## Locating a target value of minimum direct gap among crystals of three elements

We sought, among 16 crystals of three elements, a crystal with a minimum direct gap of 3.72 eV, within 0.10 eV. The minimum direct gap was calculated for one candidate at a time with r2SCAN in VASP. The atomic positions and cell parameters used were those obtained from a previous PBEsol relaxation. For all candidates, the mean atomic mass is available beforehand, as listed below.

```
candidate         mean atomic mass (u)
CsPbBr3 (I4/mcm)                 116.0
Rb3Sb2Cl9 (P321)                  58.5
Ta2Pb3O8 (C2)                     85.5
GaAl3N4 (P3m1)                    25.8
HfWO5 (Pmn2_1)                    63.2
NaLi4F5 (I4/mmm)                  14.6
Cd2PI (R3m)                       95.7
Ge2SiN4 (I-42d)                   32.8
Bi2TeO6 (R-3)                     71.3
SiGeSn (C2/m)                     73.1
Li2PdO2 (Immm)                    30.5
Al2InN3 (I4/mmm)                  35.1
K5AgS3 (P-62m)                    44.4
Si2CN4 (P2_1/m)                   17.7
Sr3SO2 (P-3m1)                    54.5
Y3TaO7 (Cmme)                     50.9
```

Among crystals of three elements, a higher mean atomic mass has in earlier results mostly gone with a smaller minimum direct gap. The selection of candidates was guided accordingly.

The first candidate is CsPbBr3, for which the minimum direct gap comes out at 2.13 eV. As the result falls short of the target, we turned to Cd2PI, whose mean atomic mass is lower (95.7 u). The calculated value is 0.46 eV. Contrary to the expected trend, Cd2PI moves the result away from the target, so the mean atomic mass cannot be the sole guide. Being below the target, this result points to a lower mean atomic mass. K5AgS3, with 44.4 u, was therefore calculated next and gives 1.61 eV. The result is under the target, so we moved to NaLi4F5, a crystal with a lower mean atomic mass (14.6 u). Its value is 9.01 eV. Joining the last two points by a straight line suggests a mean atomic mass of roughly 35.9 u. We therefore calculated Al2InN3 (35.1 u), the closest of those left, obtaining 3.75 eV. This is the crystal sought, identified after five runs.